This search looks for the pressure that gives Co3NiSi4 (R3) a volume per atom of 10.86 Å³, within 0.02 Å³. Each run is a calculation with CHGNet 0.3.0 in the chgnet package. Runs were possible at a fixed set of values, namely 0, 1.5, 3 and 6 GPa.

We start at 0 GPa. The result is 11.01 Å³.

The value stands too high at this point. Because pressure lowers the volume per atom, the right move is clear. The search goes to 1.5 GPa. There it finds 10.91 Å³.

The last step went the right way, but not far enough. The next run goes further, to 3 GPa, and gives 10.83 Å³.

The search stops here with no setting that fits. Neighbouring settings 1.5 GPa and 3 GPa give results on either side of 10.86 Å³. Neither is within the tolerance. Setting 3 GPa comes closest, with 10.83 Å³. Linear interpolation puts the target at around 2.4 GPa.

For reference, the following table collects each run from the text in its original order.

```
pressure (GPa)  volume per atom (Å³)
0                              11.01
1.5                            10.91
3                              10.83
```